We look among 14 crystals of space group P3m1 for one whose Drude plasma energy is 4.039 eV, to within 0.100 eV. Each candidate is calculated separately with PBE in VASP. Earlier calculations give the Fermi velocity for each candidate, as follows.

| candidate | mean Fermi velocity (×10⁵ m/s) |
|---|---|
| Al2NiRh | 3.76 |
| MnFe2Ni | 2.52 |
| TaNbGe | 4.14 |
| AlCuPt | 6.93 |
| NbCrN2 | 3.34 |
| TaMoN | 5.37 |
| NbAlN2 | 3.06 |
| ZrNbSi | 4.24 |
| Co2NiIr | 2.58 |
| HfWCN | 3.55 |
| CuAgIrMo | 5.68 |
| CuAgIrRu | 4.49 |
| TaNbN | 6.17 |
| NiIrRu | 3.60 |

For crystals of space group P3m1, earlier results point one way: a higher Fermi velocity mostly comes with a higher Drude plasma energy. The choice of candidate follows this. The first crystal calculated is TaNbGe. Result: 4.438 eV. Above target. Next is Al2NiRh, with a lower Fermi velocity of 3.76 ×10⁵ m/s. Result: 4.889 eV. Al2NiRh went the wrong way, against the rule of thumb. The Fermi velocity does not decide everything. We continue. Since that is too high, we pick a crystal with a lower Fermi velocity, namely NbAlN2 at 3.06 ×10⁵ m/s. It gives 3.160 eV. The last two results, on a straight line, point to a Fermi velocity of about 3.42 ×10⁵ m/s. NbCrN2 is closest with 3.34 ×10⁵ m/s and gives 4.019 eV. This crystal meets the condition, and the search ends here.